Goal: find which of 9 films that contain tin has an electron affinity of 3.432 eV, within 0.040 eV. The electron affinity is calculated for one candidate at a time with rev-vdW-DF2 in CP2K 2026.2. Structures were relaxed beforehand with PBE. From earlier calculations, band gap for each candidate is as follows.

| candidate | crystal structure | film | band gap (eV) |
|---|---|---|---|
| Si3Ge3SnC(010) | Cm | 3.8 Å | 0.710 |
| Ge5Sn(11-20) | P3m1 | 4.2 Å, H-capped | 1.604 |
| SiSnC2(110) | I-42d | 6.7 Å | 0.485 |
| SiGe2Sn(11-20) | P3m1 | 6.2 Å, H-capped | 1.762 |
| SnGeSiC(11-20) | P3m1 | 3.7 Å | 0.688 |
| Sr2ZrSnO6(100) | P4/mbm | 5.8 Å | 2.604 |
| Si2Ge3Sn(100) | Pmn2_1 | 6.2 Å, H-capped | 1.444 |
| Si2Ge2SnC(100) | Imm2 | 3.8 Å | 0.854 |
| Si2Sn(110) | Imma | 7.7 Å, H-capped | 1.601 |

Among films that contain tin, a larger band gap has mostly gone with a smaller electron affinity in earlier results, so that guides which candidate to try. The search begins with Si3Ge3SnC(010), whose electron affinity is 4.049 eV. Since the value is too high, Si2Ge3Sn(100) is tried next for its larger band gap of 1.444 eV. It gives 3.463 eV. That matches the target of 3.432 eV within the tolerance. Search done after two runs.